Among 10 crystals of three elements, we look for a crystal whose band gap equals 1.46 eV within 0.20 eV. Each candidate is calculated in turn with GLLB-SC in GPAW 26.7.0. We use crystal structures that were previously relaxed with PBEsol.

We list the known mean atomic mass of all candidates below.

| candidate | structure | mean atomic mass (u) |
|---|---|---|
| YTaO4 | P2/c | 55.64 |
| Ge2CN4 | Aea2 | 30.47 |
| SnSiO4 | P6_3 | 35.13 |
| Ga4As3P | I-42m | 66.83 |
| CaWO4 | I4_1/a | 47.99 |
| KSbS2 | C2/c | 56.24 |
| NaAsF6 | R-3 | 26.49 |
| Si5SnN8 | R-3m | 26.51 |
| SrSbBr | Fdd2 | 96.43 |
| Na3SbSe4 | I-43m | 63.33 |

Earlier results for crystals of three elements show that those with a higher mean atomic mass mostly have a smaller band gap, and this trend guides the choice among the candidates.

A first calculation for Ge2CN4 gives 5.34 eV.

Since the result is too high, the next candidate has a higher mean atomic mass. For Na3SbSe4 (63.33 u), we obtain 2.05 eV.

A linear estimate from the last two points suggests a mean atomic mass near 69.22 u. The closest remaining candidate is Ga4As3P, at 66.83 u, giving 1.49 eV.

With this result, the search finds the crystal that matches the target of 1.46 eV.